Which of the 12 crystals of space group I4mm that contain silicon has a mean nearest-neighbour distance within 0.0100 Å of 2.5187 Å? I calculated the candidates in turn with PBEsol, using Quantum ESPRESSO 7.5.

Each candidate's mean atomic mass, which was available beforehand, is given below.

| candidate | mean atomic mass (u) |
|---|---|
| VSiGe | 51 |
| WSiGe | 95 |
| ZrHfSiN3 | 57 |
| CdIrSi3 | 78 |
| NbW2Si3Ge3 | 85 |
| La2Sc2SiSn | 86 |
| CoNiRuSi6 | 43 |
| LaNi2SiGe | 71 |
| TaW2Si3Ge3 | 95 |
| LaNiPtSi2 | 90 |
| MoSiGe | 66 |
| VW2Si3Ge3 | 80 |

Earlier results for crystals of space group I4mm that contain silicon show that those with a higher mean atomic mass mostly also have a larger mean nearest-neighbour distance, and this is used to guide the choice of candidates.

Starting with VW2Si3Ge3, the result is 2.5905 Å.

Since the result is above the target, I chose a crystal with a lower mean atomic mass, namely CdIrSi3 (78 u), which gave 2.5098 Å.

With this result, the crystal sought has been found, after two runs.